For SrLa2P2Cl2 (Cc), we look for the biaxial strain in the (001) plane that brings the strain normal to the plane to 0.57 %, within 0.10 %. The runs are done with PET-MAD-S 1.6 in UPET 0.3.1. Runs can only be done at -1, -0.5, +0.5 and +1 %. Nothing in between is available.

We start at +0.5 % and obtain -0.35 %.

So far the result is too low. It is known that a crystal that is stretched in a plane usually gets thinner across it. This points to -0.5 % as the next setting, and it gives 0.63 %.

This meets the tolerance, which ends the search after two runs.

An exact value of 0.57 % would lie at about -0.439 %, by interpolation between runs.